**Which strain along [0001] under uniaxial stress brings the mean nearest-neighbour distance of Ca2NCl (R-3m) to a set value?**

At which strain along [0001] under uniaxial stress does the mean nearest-neighbour distance of Ca2NCl (R-3m) reach 2.539 Å, within 0.001 Å? You answer this with PBEsol calculations in the unnamed plane-wave code. Only the settings -3, -2, -1 and 0 % are available for runs.

The first run, at 0 %, gives 2.543 Å. So far the result is too high. We know that stretching a crystal usually moves its atoms apart. This tells us which side to search, and the next run uses -2 %, which gives 2.535 Å. Drawing a straight line through the last two results puts the target near -1.0 %. The run at -1 %, the nearest setting, gives 2.539 Å. That meets the target within the tolerance. The search ends here, after three runs.

The table below lists every run described above, in the order in which they were made.

```
strain (%),mean nearest-neighbour distance (Å)
0,2.543
-2,2.535
-1,2.539
```